The aim is to find the share of Sr replaced by Ca at which the mean nearest-neighbour distance of BaSr3Sb2O (I4mm) reaches 2.8065 Å, within 0.0060 Å. This is determined with MACE-MPA-0 calculations in MACE 0.3.16. Runs are available at 0, 33.3, 66.7 and 100 % and at no intermediate or further settings.

Starting at 0 %, the calculated value is 2.9280 Å. With the first run at the edge of the range giving too high a value, the search could only move in one direction. 66.7 % was therefore used next and gave 2.8268 Å. The change was in the right direction but too small. Going further, to 100 %, gives 2.8060 Å. This is within the tolerance, so the search ends after three runs. Interpolated between the calculated points, the setting for exactly 2.8065 Å is about 99.2 %.

The table below records each of the runs described above in the sequence in which they were carried out.

```
share replaced (%)	mean nearest-neighbour distance (Å)
0	2.9280
66.7	2.8268
100	2.8060
```